Looking for the strain along [1-100] under uniaxial stress that gives Al2PN (P3m1) a volume per atom of 15.08 Å³ (within 0.02 Å³). Using PET-OMAD-S in UPET. We can compute at -2.4, -1.2, 0, +1.2 and +2.4 % and at no other settings.

Run 1, at 0 %, gives 14.96 Å³. The result is too low. From physics, stretching a crystal usually gives it more volume. So the search goes to +2.4 %. It gives 15.13 Å³. From a straight line through the last two results: about +1.7 %. Nearest setting, +1.2 %, gives 15.05 Å³. No setting meets the target. The target of 15.08 Å³ lies between the results for +1.2 % and +2.4 %. Neither result is within the tolerance. The closest is +1.2 %, with 15.05 Å³. A straight line between the two results reaches 15.08 Å³ at about +1.6 %.